Finding the right elastic constant C11 among crystals of three elements

To find which of 8 crystals of three elements has an elastic constant C11 of 266.3 GPa within 8.0 GPa, we run LAK calculations in VASP 6.6.1, one candidate at a time.

Earlier calculations give the volume per atom of each candidate, as listed below.

```
candidate	structure	volume per atom (Å³)
KHgCl3	cubic perovskite	30.269
SrPbO3	cubic perovskite	15.645
TiGeO3	cubic perovskite	11.870
LiSrH3	cubic perovskite	11.125
Ba4Se3S	Pm-3m	36.893
SrHfS3	cubic perovskite	24.764
ScInO3	P3m1	12.134
BaHF	half-Heusler	20.862
```

The choice is guided by earlier results for crystals of three elements: those whose volume per atom is larger mostly have an elastic constant C11 that is lower.

We begin with KHgCl3, whose elastic constant C11 comes out as 54.1 GPa. With the result below the target, we try TiGeO3, whose volume per atom of 11.870 Å³ is smaller. Its result is 321.8 GPa. A straight line through the last two results puts the target at a volume per atom of about 15.685 Å³. Of the remaining candidates, SrPbO3 (15.645 Å³) comes closest, and it gives 257.5 GPa. A linear estimate from the last two results points to a volume per atom near 15.128 Å³. The nearest remaining candidate is ScInO3, at 12.134 Å³, which yields 266.0 GPa. This is the crystal we were looking for, so the search stops here.